Task: find the pressure at which the band gap of CuBSe2 (I-42d) reached 1.12 eV, within 0.01 eV. Calculations were run with PBEsol in VASP 6.6.1. We could run the calculations at 0, 3, 6 and 12 GPa, and at no other settings.

Run 1 was made at 3 GPa and gave 1.29 eV.

Too high. With only one point the direction was not known, so a second run followed at 6 GPa, giving 1.24 eV.

Fitting a straight line to the last two runs gave about 13.2 GPa. The closest setting on hand, 12 GPa, was run next and gave 1.12 eV.

The result lay within the tolerance, so the search stopped there.